## Search of films with (010) faces for a crystal of given density of states near the Fermi level

This brief looks among 11 films with (010) faces for one with a density of states near the Fermi level of 0.255 states/eV per atom, with a tolerance of 0.040 states/eV per atom. Runs use r2SCAN in the unnamed plane-wave code, one candidate at a time.

Earlier calculations give the mean nearest-neighbour distance of each candidate:

```
candidate        crystal structure    film  mean nearest-neighbour distance (Å)
Si4C(010)                     C2/m   5.2 Å                                 1.95
ZrHfNbN3(010)                 Imm2   6.8 Å                                 2.17
VSn2(010)                     Fddd   4.7 Å                                 2.58
HfTaNbC3(010)                 Imm2   6.7 Å                                 2.19
TaNb(010)                     Cmmm  13.9 Å                                 2.80
WMo(010)                      Cmmm  18.0 Å                                 2.70
Th2SiGe(010)                Pmc2_1  17.6 Å                                 2.89
TiNbMo2(010)                  Imm2   6.7 Å                                 2.64
TiNbCN(010)                   C2/m   4.6 Å                                 2.10
NiPd2IrGe2(010)             P2_1/m   3.8 Å                                 2.43
Pd3P(010)                     Pnma   3.7 Å                                 2.30
```

I rely on a trend from earlier results for films with (010) faces: those whose mean nearest-neighbour distance is larger mostly have a density of states near the Fermi level that is higher.

Starting with Pd3P(010), I obtain 0.743 states/eV per atom. Above the target, so the next candidate should have a smaller mean nearest-neighbour distance. Si4C(010), at 1.95 Å, gives 0.287 states/eV per atom. This crystal fits the requirement. Search complete.